We screen 10 crystals of space group P4/m for a mean nearest-neighbour distance of 2.081 Å, allowing 0.020 Å, with sequential MACE-MPA-0 calculations in MACE.

The candidates and their known mean atomic mass are as follows.

| candidate | mean atomic mass (u) |
|---|---|
| Fe5Co4Pd | 62.14 |
| CaMnB4C4 | 18.63 |
| Li2WGeO6 | 36.63 |
| Fe5CuRh4 | 75.44 |
| Fe5Rh4Ir | 88.31 |
| Y4AlPd4Bi | 101.73 |
| Li2TaNbO6 | 38.37 |
| Li2VBiO6 | 36.98 |
| Na2TaNbO6 | 41.58 |
| Li2NbBiO6 | 41.18 |

Earlier results for crystals of space group P4/m show that those with a higher mean atomic mass mostly have a larger mean nearest-neighbour distance, and this guides the choice of candidates. Fe5Co4Pd comes first, with a calculated mean nearest-neighbour distance of 2.463 Å. To bring the value down, we move to Li2WGeO6, which has a lower mean atomic mass (36.63 u). Its result is 2.000 Å. A linear estimate from the last two results places the target near a mean atomic mass of 41.09 u. The nearest remaining candidate, Li2NbBiO6 with 41.18 u, yields 2.103 Å. A lower mean atomic mass should lower the result, so we calculate Li2TaNbO6, with 38.37 u, and find 2.072 Å. This makes it the crystal sought, and the search stops here.